Task: find the biaxial strain in the (010) plane at which the minimum direct gap of ZrHfO4 (P2_1) reaches 6.565 eV, within 0.004 eV. We answer this with PBE0@PBE calculations in GPAW 26.7.0. Before these calculations, the structures were relaxed with a different method, PBEsol. You can run the calculation at 0, +1.2, +2.4 and +3.6 %, but at no other setting.

The first run is at 0 %. It gives 6.485 eV. Our first run took an end setting. The value came out too low. So we can only move in one direction. We try +2.4 % and get 6.541 eV. From the last two runs, a straight line points to about +3.4 %. We use +3.6 %, the nearest available setting. The result is 6.565 eV. This lies within the tolerance. The search took three runs.

The table below lists all runs in the order in which they were made.

| strain (%) | minimum direct gap (eV) |
|---|---|
| 0 | 6.485 |
| 2.4 | 6.541 |
| 3.6 | 6.565 |